Finding a target minimum direct gap among crystals of space group R3m

Here is how I searched the 11 crystals of space group R3m for one with a minimum direct gap of 5.773 eV, to within 0.100 eV. Each minimum direct gap was calculated separately with r2SCAN in Quantum ESPRESSO. I should add that the structures used here had already been relaxed with PBE.

For every candidate the mean atomic mass was already available, as the table below shows.

```
candidate  mean atomic mass (u)
KNbO3                      36.0
RbClO3                     33.8
Cu3AuSO                    72.6
KNaNb2O6                   34.4
KIO3                       42.8
K2TaNbO6                   44.8
KClO3                      24.5
NaNbO3                     32.8
KBrO3                      33.4
Al2CS                      24.5
SrTiO3                     36.7
```

Among crystals of space group R3m, a higher mean atomic mass has mostly gone with a smaller minimum direct gap in earlier results, which helped decide which candidate to try. My first choice was SrTiO3, and its minimum direct gap turned out to be 3.171 eV. Being too low, the result pointed to a crystal with a lower mean atomic mass. That was KClO3, at 24.5 u, with a result of 5.748 eV. This time the result was 5.748 eV for KClO3, close enough to 5.773 eV, and two runs had been enough.